Question: which pressure brings the lattice parameter a of MoTeS (R3m) to 3.3499 Å, within 0.0020 Å? Method: PBE+D2 in Quantum ESPRESSO 7.5. The settings that can be computed are 0, 1, 2 and 4 GPa.

The first calculation is done at 0 GPa. It gives 3.3593 Å. So far the result is too high. Since pressure usually shortens the lattice parameters, the search moves to 1 GPa. The value there is 3.3489 Å. The search ends here, after two runs. The result is within the tolerance.